Finding the strain along [100] under uniaxial stress that gives Pb3SeS2 (Immm) a target uniaxial stress

For Pb3SeS2 (Immm), we look for the strain along [100] under uniaxial stress that gives a uniaxial stress of -0.3 GPa within 0.1 GPa, using PET-MAD-S 1.6 calculations in UPET 0.3.1. We restrict the calculations to the settings -1.5, -0.75, +0.75 and +1.5 %, since the setup admits no others.

We start at -1.5 % and obtain -0.8 GPa. The current value is too low. Since more stretching needs more tensile stress, the search moves to -0.75 %, which gives -0.4 GPa. The result meets the target of -0.3 GPa within the tolerance, so the search stops here.